To find a crystal among 12 films that contain oxygen whose electron affinity equals 2.0 eV within 0.1 eV, we calculated the electron affinity candidate by candidate using r2SCAN in VASP 6.6.1. The table below lists the band gap of each candidate, as known from earlier calculations.

| candidate | crystal structure | film | band gap (eV) |
|---|---|---|---|
| SrSO3(010) | P2_1/m | 7.9 Å | 4.5 |
| LiNbO2(11-20) | P6_3/mmc | 7.2 Å | 0.6 |
| SrHfO3(100) | Pnma | 8.7 Å | 4.1 |
| NaNO2(110) | Imm2 | 12.1 Å | 2.8 |
| CaLaAlO4(100) | I4mm | 3.7 Å | 3.6 |
| PbSO3(010) | P2_1/m | 5.3 Å | 3.8 |
| TaCrO4(110) | I4_1md | 4.6 Å | 1.7 |
| Y2O3(010) | Pccn | 6.1 Å | 3.2 |
| MoO2(111) | – | 8 Å, O at the surface | 1.1 |
| GeO2(001) | P4_12_12 | 5.4 Å | 2.7 |
| ZnSnO3(0001) | R-3 | 18.7 Å | 2.4 |
| LiNbO3(11-20) | R3c | 7.7 Å | 3.3 |

Among films that contain oxygen, earlier results indicate that a larger band gap is mostly accompanied by a smaller electron affinity. This relation was used to select the next candidate.

1. The initial calculation, for PbSO3(010), gives 2.6 eV.
2. This is above the target, so we turned to a crystal with a larger band gap, namely SrHfO3(100) (4.1 eV), which gives 1.9 eV.

This candidate is accordingly the crystal in question, which brought the search to an end.